Which of 12 crystals that contain nitrogen has a density of 12.550 g/cm³, within 0.400 g/cm³? Candidates are run in turn with PET-OMat-S in UPET. Candidates and their known mean atomic masses:

\begin{tabular}{lr}
\hline
candidate & mean atomic mass (u) \\
\hline
Al6AsN5 (Cm) & 25.57 \\
Ga2InBN4 (P3m1) & 40.14 \\
Ti5Nb2N7 (C2/m) & 37.37 \\
Nb2W3C2N3 (Pm) & 80.34 \\
ZrSiGe4N8 (C2/m) & 37.28 \\
YAlN2 (Pm) & 35.98 \\
Ta2VWN4 (P3m1) & 81.59 \\
Mg3Zn3In4N8 (C2) & 46.69 \\
NaSi2N3 (Cmc2\_1) & 20.20 \\
HfWN2 (P-6m2) & 97.59 \\
MgHfN2 (I4\_1/amd) & 57.70 \\
Al3PN2 (Cmc2\_1) & 23.32 \\
\hline
\end{tabular}

In earlier results for crystals that contain nitrogen, mean atomic masses and densities mostly moved in the same direction: a higher mean atomic mass, a higher density. This trend guides the selection here. The search begins with MgHfN2, for which the result is 8.488 g/cm³. This is too low, so a crystal with a higher mean atomic mass is next: Ta2VWN4, with 81.59 u. It gives 13.279 g/cm³. A straight line through the last two results puts the target at a mean atomic mass of about 77.95 u. Of the remaining candidates, Nb2W3C2N3 (80.34 u) is nearest. It gives 12.411 g/cm³. The search ends here with this crystal. Total: three runs.